Screening point defects in crystals that contain oxygen for a target substitution energy

We want to find, among 14 point defects in crystals that contain oxygen, one whose substitution energy is 5.14 eV to within 0.20 eV. Each candidate is calculated in turn with PBE in CP2K.

From previous calculations we already know the change in volume per atom of each candidate. These values are listed here.

| candidate | crystal structure | defect | change in volume (%) |
|---|---|---|---|
| SrTiO3 | cubic perovskite | Ba-doped, cell of 40 atoms | 0.911 |
| SnSiO4 | P2_1 | Ge-doped, cell of 36 atoms | -2.224 |
| SiO2 | P4_2/mnm | Sn-doped, cell of 48 atoms | 3.385 |
| Sr2TiTaO6 | P4/mmm | Na-doped, cell of 40 atoms | -0.782 |
| La2O3 | P-3m1 | Cl-doped, cell of 30 atoms | 3.900 |
| BaSrNb2O6 | Fm-3m | N-doped, cell of 30 atoms | 0.186 |
| MgZnO2 | P4/mmm | In-doped, +3% biaxial strain in the (001) plane, cell of 32 atoms | 2.384 |
| WO3 | P4/ncc | Nb-doped, cell of 32 atoms | 2.294 |
| CaSnO3 | cubic perovskite | Sr-doped, cell of 40 atoms | 0.455 |
| SnO2 | Pa-3 | In-doped, cell of 24 atoms | 1.210 |
| Hf2GeSnO8 | Immm | Sc-doped, cell of 36 atoms | 0.138 |
| Si3GeO8 | P2/m | B-doped, cell of 48 atoms | 0.872 |
| Ba2MgWO6 | Fm-3m | Sb-doped, cell of 40 atoms | 3.849 |
| YNbO4 | P2_1 | Hf-doped, cell of 24 atoms | -2.986 |

For point defects in crystals that contain oxygen, earlier results suggest that the change in volume per atom and the substitution energy mostly rise together, so those with a larger change in volume per atom tend to have a higher substitution energy. This guides the choice.

Starting with Sb-doped Ba2MgWO6, the substitution energy is 6.55 eV.

That is too high, so a crystal with a smaller change in volume per atom is next: In-doped MgZnO2, whose change in volume per atom is 2.384 %. It gives 1.49 eV.

Fitting a straight line through the two most recent results gives a change in volume per atom of about 3.441 %, and the nearest remaining candidate, Sn-doped SiO2 at 3.385 %, yields 5.27 eV.

With this result the search is complete, as this crystal is the one we set out to find.